At which strain along [1-100] under uniaxial stress does the mean nearest-neighbour distance of ZnS (R3m) reach 2.297 Å, to within 0.001 Å? Calculations with PBEsol in VASP can answer that. The search is confined to -4.5, -3, -1.5 and 0 %, as these are the only settings at which runs can be made.

The search opens at 0 %, with a result of 2.320 Å. It is well established that stretching a crystal usually moves its atoms apart. Given that the current value is too high, -3 % is the natural next choice, and it yields 2.303 Å.

Going by a straight line through the last two runs, the target should be near -4.1 %. The nearest setting, -4.5 %, produces 2.296 Å. Close enough: the search is complete.

All the runs mentioned so far appear in the table below, listed in the order in which they were made.

| strain (%) | mean nearest-neighbour distance (Å) |
|---|---|
| 0 | 2.320 |
| -3 | 2.303 |
| -4.5 | 2.296 |